At which share of Ta replaced by V does the mean nearest-neighbour distance of TaC (rock salt) reach 2.187 Å, within 0.009 Å? Calculations with HISS in the unnamed plane-wave code are used to find it. Calculations are limited to 0, 25, 50, 75 and 100 %.

The search begins at 0 %, which gives 2.217 Å. The value from the first run, taken at a range limit, exceeds the target. The search continues on the one open side with 25 %, which gives 2.185 Å. That meets the target of 2.187 Å. Search complete.